The aim is to find, among 17 carbon vacancies, one with a defect formation energy of 2.375 eV, within 0.100 eV. Candidates are calculated one by one with PET-OMat-S in UPET.

Candidates and their maximum shift of a host atom, from prior calculations:

| candidate | crystal structure | defect | max. shift of a host atom (Å) |
|---|---|---|---|
| Ti2Ta3C5 | C2/m | C vacancy (site 3 of 3), cell of 29 atoms | 0.086 |
| Si3Ge2C | Imm2 | C vacancy, cell of 29 atoms | 0.444 |
| TiC | P6_3/mmc | C vacancy, cell of 31 atoms | 0.078 |
| HfTi2CN2 | Imm2 | C vacancy, cell of 29 atoms | 0.149 |
| Si4Ge3Sn2C3 | P3m1 | C vacancy (site 2 of 3), cell of 35 atoms | 0.603 |
| Hf2Mo2C3 | R3m | C vacancy (site 1 of 3), cell of 27 atoms | 0.136 |
| WMo2C3 | P-6m2 | C vacancy (next to 6 Mo), cell of 23 atoms | 0.028 |
| Si3Ge3C2 | P3m1 | C vacancy (next to 1 Ge and 3 Si), cell of 31 atoms | 1.492 |
| ZrHfC2 | P4/nmm | C vacancy (next to 1 Hf and 5 Zr), cell of 31 atoms | 0.087 |
| VBC | P-6m2 | C vacancy, cell of 35 atoms | 0.191 |
| TaSiC2 | P3m1 | C vacancy (site 6 of 6), cell of 35 atoms | 0.517 |
| Si5GeC2 | Pmm2 | C vacancy (site 2 of 2), cell of 31 atoms | 0.837 |
| Si5C3 | P-43m | C vacancy, cell of 31 atoms | 0.408 |
| SiC4 | R3m | C vacancy (site 4 of 8), cell of 39 atoms | 0.252 |
| SnC | wurtzite | C vacancy, cell of 35 atoms | 0.035 |
| Ga2CO | P3m1 | C vacancy, cell of 35 atoms | 0.449 |
| TiNbC | P3m1 | C vacancy, cell of 26 atoms | 0.114 |

For carbon vacancies, previous results link a larger maximum shift of a host atom to a lower defect formation energy in most cases, which informs the next choice.

For the C vacancy in Si5C3, the first candidate, the defect formation energy comes out as -0.200 eV. To bring the value up, the C vacancy in WMo2C3 is taken next, with a smaller maximum shift of a host atom of 0.028 Å. It gives 2.372 eV. It matches the target of 2.375 eV. Search complete after two runs.